This search covers 11 crystals that contain magnesium. The target is a maximum zone-centre phonon frequency without LO shift of 706.72 cm⁻¹, with a tolerance of 20.00 cm⁻¹, and I calculate the candidates singly with PBEsol in VASP.

The table below gives the bulk modulus of each candidate, as known from earlier calculations.

```
candidate,structure,bulk modulus (GPa)
Mg3ZnSe4,C2/m,68.84
Mg2SnO4,spinel,151.86
MgCuSe2,P-6m2,63.09
MgZnCd2O4,R3m,112.67
Mg2BeCdS4,Cm,64.40
MgZnSnO4,Imma,159.34
Mg2TeSe,P-4m2,41.63
MgAg,CsCl type,72.92
MgHg3Se4,Pm,49.75
NaLaMg4As4,P2/m,51.64
MgZnSe2,Pmn2_1,55.51
```

Earlier results for crystals that contain magnesium indicate that the maximum zone-centre phonon frequency without LO shift tends to be higher when the bulk modulus is higher, so I chose candidates with this in mind.

Starting with MgCuSe2, I get 320.54 cm⁻¹ for the maximum zone-centre phonon frequency without LO shift. The value is below the target. I therefore chose Mg2SnO4, with its higher bulk modulus of 151.86 GPa, and got 698.78 cm⁻¹. This crystal is the one that matches the target of 706.72 cm⁻¹, so the search is complete.